**A search over biaxial strain in the (0001) plane for the wanted mean nearest-neighbour distance of WMo3S8 (P-6m2)**

Which biaxial strain in the (0001) plane brings the mean nearest-neighbour distance of WMo3S8 (P-6m2) to 2.3937 Å? We accept anything within 0.0010 Å. To find out, we run PET-OMat-S+D3(BJ) in UPET 0.3.1. There are runs at -2, -1, 0, +1 and +2 %. Those are the only settings we can use.

Start with 0 %. The value comes out at 2.3998 Å. The value came out too high. What we know is that stretching a crystal usually moves its atoms apart. So -1 % is the sensible next step. It gives 2.3935 Å. That result falls inside the tolerance. The search ends here, with two runs in total. For exactly 2.3937 Å, interpolation between the runs points to about -0.97 %.